# SnGeSiC (Cm): choice of share of Ge replaced by Pb for a target mean nearest-neighbour distance

This entry looks for the share of Ge replaced by Pb at which SnGeSiC (Cm) has a mean nearest-neighbour distance of 2.1913 Å, within 0.0060 Å. The runs use PBE in CP2K 2026.2. Only 0, 33.3, 66.7 and 100 % can be used as settings.

Starting at 33.3 % gives a value of 2.1553 Å.

The result is too low. With only one point, the direction is unknown. A second run at 66.7 % gives 2.1924 Å.

This lies close enough to the target of 2.1913 Å. The search stops after two runs.

The setting for exactly 2.1913 Å is about 65.7 %, by interpolation between runs.